# Finding the strain along [111] under uniaxial stress at which InSb (zinc blende) reaches a target mean nearest-neighbour distance

At what strain along [111] under uniaxial stress does InSb (zinc blende) reach a mean nearest-neighbour distance of 2.8297 Å, within 0.0010 Å? Calculations with PET-MAD-S 1.6 in UPET can answer that, as follows. Runs can be set up at -1, -0.5, 0, +0.5 and +1 %, but not at any setting other than these.

I started at 0 %, which gives 2.8322 Å.

So far the result is too high, and because stretching a crystal usually moves its atoms apart, the search moves to -0.5 %. That run gives 2.8273 Å. Between the neighbouring settings -0.5 % and 0 % the result passes through 2.8297 Å, but neither run lands within tolerance, so no setting qualifies. The nearest is -0.5 %, giving 2.8273 Å. A linear estimate between the two places the target near -0.26 %.